## Adjusting the strain normal to the plane of W3Mo (Fm-3m) by biaxial strain in the (001) plane

The question for W3Mo (Fm-3m) is at which biaxial strain in the (001) plane its strain normal to the plane reaches 0.85 %, within 0.20 %. We answer it with EAM calculations in LAMMPS 22 Jul 2025. We cannot choose the setting freely, because runs are possible only at -2, -1, +1 and +2 %.

At +1 %, the starting point, the result is -0.74 %.

As a crystal that is stretched in a plane usually gets thinner across it, and the present value is too low, the search moves towards -1 %. With this setting we obtain 0.80 %. With this value inside the tolerance, the search is complete after two runs.